We calculate the maximum zone-centre phonon frequency without LO shift of RbBr (rock salt) with PBEsol in CP2K at several values of the pressure until it equals 134.11 cm⁻¹ within 2.00 cm⁻¹. Runs can be made at 0, 1.5, 3 and 4.5 GPa only.

A first run at 0 GPa yields 88.48 cm⁻¹. Since the first run, at an end setting, already gave a value that is too low, only one side is left. Next: 3 GPa, giving 121.72 cm⁻¹.

Drawing a straight line through the last two results gives roughly 4.1 GPa. The closest setting, 4.5 GPa, yields 133.33 cm⁻¹. The target of 134.11 cm⁻¹ is met within the tolerance, and the search stops here.